**Locating the biaxial strain in the (001) plane at which SnO2 (rutile) attains a given band gap**

Using CP2K with LDA, we determine the biaxial strain in the (001) plane at which the band gap of SnO2 (rutile) comes to 1.17 eV, allowing a tolerance of 0.01 eV. Runs are limited to -2.4, -1.6, -0.8 and 0 %, and no intermediate settings are available.

The initial calculation at 0 % yields 1.08 eV. A value that is too low at the outermost setting leaves only one direction for the search. The next run therefore used -1.6 %, and the value obtained was 1.25 eV. Drawing a straight line through the two most recent points gives about -0.85 % for the target. The closest setting we can use is -0.8 %, and it yields 1.17 eV. The target value is thus reached within the tolerance, and the search ends at this point.